# Searching crystals of four elements for a target effective hole mass

Among 10 crystals of four elements, I look for an effective hole mass of 0.357 mₑ within 0.020 mₑ. Each candidate is calculated in turn with LDA in CP2K 2026.2. I start from the band gap values of the candidates, known from earlier calculations and collected in the following table.

```
candidate    structure  band gap (eV)
AlGa3AsP3           Cm          1.383
ScAl2GaN4         P3m1          2.899
ScBiSb2Te6         R3m          0.385
Y2AlGaN4          Pmm2          1.109
MgAlGaSe4          I-4          2.135
ZnCd2Te2Se        Imm2          0.537
AlIn3As2P2          Cm          0.491
MgZn2Cd3Te6       P31m          1.057
Al2InB3N6         P31m          3.209
Al4Te2SeS         P31m          0.736
```

I guide the selection by a trend seen in earlier results for crystals of four elements: a larger band gap mostly comes with a larger effective hole mass.

For the first candidate, Y2AlGaN4, the calculation gives 0.509 mₑ. The result exceeds the target. I therefore choose ZnCd2Te2Se, whose band gap is smaller at 0.537 eV, and obtain 0.131 mₑ. Following a straight line through the last two results, the target should lie near a band gap of 0.879 eV. The closest remaining candidate, Al4Te2SeS at 0.736 eV, gives 0.343 mₑ. This crystal matches the target of 0.357 mₑ within the tolerance, so it is the one I was looking for. The search took three runs.